Target: work function of 4.0 eV, tolerance 0.1 eV. Candidates: 10 films with (11-20) faces. Method: r2SCAN. Program: GPAW. Calculations are made one candidate at a time.

For each candidate, the mean nearest-neighbour distance from earlier calculations is as follows.

<table>
<tr><th>candidate</th><th>crystal structure</th><th>film</th><th>mean nearest-neighbour distance (Å)</th></tr>
<tr><td>BaSi2(11-20)</td><td>CdI2 type</td><td>10.1 Å</td><td>2.743</td></tr>
<tr><td>MoB2(11-20)</td><td>P6/mmm</td><td>6.0 Å</td><td>1.931</td></tr>
<tr><td>AlB2(11-20)</td><td>P6/mmm</td><td>9.0 Å</td><td>1.912</td></tr>
<tr><td>SnPb2Te2Se(11-20)</td><td>P-3m1</td><td>6.6 Å</td><td>3.035</td></tr>
<tr><td>SrGe2(11-20)</td><td>CdI2 type</td><td>8.2 Å</td><td>2.773</td></tr>
<tr><td>HfSe(11-20)</td><td>WC type</td><td>5.2 Å</td><td>2.699</td></tr>
<tr><td>TaNbC(11-20)</td><td>P3m1</td><td>6.2 Å</td><td>2.106</td></tr>
<tr><td>NbP(11-20)</td><td>WC type</td><td>8.2 Å</td><td>2.489</td></tr>
<tr><td>MoP(11-20)</td><td>WC type</td><td>9.6 Å</td><td>2.419</td></tr>
<tr><td>BaAlSi(11-20)</td><td>P-6m2</td><td>6.4 Å</td><td>2.769</td></tr>
</table>

Among films with (11-20) faces, a larger mean nearest-neighbour distance has mostly gone with a smaller work function in earlier results. The next candidate is chosen on this basis.

For MoB2(11-20), the first crystal calculated, the work function comes out as 5.3 eV. The value is too high. NbP(11-20), with its larger mean nearest-neighbour distance of 2.489 Å, is calculated next and yields 4.0 eV. The value lies within the tolerance around the target of 4.0 eV, so this crystal is the one sought.